**Which thickness of a film with (100) faces gives the wanted mean nearest-neighbour distance for NiPdSi2 (Pmn2_1)**

To find the thickness of a film with (100) faces that gives NiPdSi2 (Pmn2_1) a mean nearest-neighbour distance of 2.2793 Å (within 0.0010 Å), I ran VASP with PBEsol at several settings. The calculations can only be done at 5.1, 6.8, 8.5 and 10.2 Å, so those are the values to pick from.

I started at 6.8 Å. That gave 2.2850 Å.

That was above the target, and one run can't show the direction. A second run at 5.1 Å gave 2.2792 Å. This lies within the tolerance of the target. The search took two runs.